Using PBE in VASP, we search for the biaxial strain in the (0001) plane at which the in-plane stress of Na2LiF3 (P-3m1) lies within 0.200 GPa of −1.130 GPa. We are restricted to the settings -2, -1, +1 and +2 %, and no other runs can be performed.

Our first run is made at +2 %, and it gives 1.941 GPa. At this stage the value is too high. It is known that more stretching needs more tensile stress, and so the setting +1 % should bring the value closer to the target. The run gives 1.009 GPa. If the last two results are joined by a straight line, the target falls at about −1.3 %. We calculate at −1 %, the available setting nearest to it, and get −1.096 GPa. Since this is close enough to the target of −1.130 GPa, no further runs are needed.